### Screening crystals that contain sulfur for a target effective hole mass

Task: find which of 16 crystals that contain sulfur has an effective hole mass of 0.232 mₑ, within 0.050 mₑ. Effective hole mass calculated one candidate at a time with r2SCAN in VASP 6.6.1. Before the runs, all structures had been relaxed with PBEsol. Candidates with their band gap, as calculated before:

| candidate | band gap (eV) |
|---|---|
| Au3AsS3 (R3c) | 1.52 |
| Hf2SeS3 (Imm2) | 0.56 |
| Mg5TeS4 (I-4m2) | 2.24 |
| In4Te2SeS (Cm) | 0.36 |
| Sr3SO2 (P-3m1) | 2.65 |
| Al2HgS4 (spinel) | 1.78 |
| Zn3Pb2SeS4 (R3m) | 0.58 |
| Mg8SeS7 (P3m1) | 3.45 |
| CaMg2CdS4 (Cm) | 3.11 |
| Mg6Te3Se2S (Pm) | 2.53 |
| HfSn3S8 (R-3m) | 1.02 |
| CsCSN (Pnma) | 4.63 |
| WSnS5 (C2) | 0.36 |
| ZnAl2S4 (spinel) | 2.91 |
| Be3Cd3SeS5 (P3m1) | 2.19 |
| Ga2Tl2TeSeS2 (Pma2) | 0.66 |

The choice of candidates relies on earlier results for crystals that contain sulfur, in which a larger band gap has mostly come with a larger effective hole mass.

Began with Mg6Te3Se2S, which gives 0.699 mₑ.

Above target, so smaller band gap next: Be3Cd3SeS5, band gap 2.19 eV, gives 0.641 mₑ.

Too high, so the search moves to a smaller band gap. Au3AsS3, with 1.52 eV, gives 0.800 mₑ.

Away from the target with Au3AsS3, contrary to what band gap suggested. Continuing the search. A value above the target calls for a crystal with a smaller band gap. The choice falls on Ga2Tl2TeSeS2 (0.66 eV), which yields 0.494 mₑ.

Too high, so the search moves to a smaller band gap. In4Te2SeS, with 0.36 eV, gives 0.239 mₑ.

This is the crystal sought. Search closed.